The task is to find a share of C replaced by Ge for Sn3C5 (P-43m). At that share of C replaced by Ge, the density should be 6.38 g/cm³, within 0.10 g/cm³. Calculations with PET-MAD-S 1.6 in UPET 0.3.1 answer this. The settings at which a calculation may be performed are restricted to 0, 40, 60, 80 and 100 %.

A first calculation at 60 % gives 5.98 g/cm³. The result falls short of the target. A second run is needed to find the direction. At 80 % the value is 5.79 g/cm³. A linear estimate from the last two runs points to about 18 %. The run at 0 % is the nearest possible. Its value is 6.70 g/cm³. A linear estimate puts the target near 28 %. The nearest setting available is 40 %. There the result is 6.03 g/cm³. The search ends without a match. 0 % and 40 % are neighbouring settings. Their results bracket 6.38 g/cm³. Both miss the tolerance. 0 % comes closest, with 6.70 g/cm³. Linear interpolation puts the target at about 19 %.

The next table gathers the runs. Each row is one run, in the order it was made.

```
share replaced (%),density (g/cm³)
60,5.98
80,5.79
0,6.70
40,6.03
```